# Setting the biaxial strain in the (0001) plane to reach a target density in GaN (wurtzite)

This section finds the biaxial strain in the (0001) plane that gives GaN (wurtzite) a density of 5.889 g/cm³, within 0.010 g/cm³. All runs used LDA as implemented in GPAW. Only 0, +1, +2 and +3 % are available as settings for the runs.

The first run, at 0 %, gives 6.047 g/cm³. It is known that stretching a crystal usually lowers its density. The result so far was too high, so the next setting was +2 %. This gave 5.882 g/cm³. This meets the target within the tolerance. The search required two runs.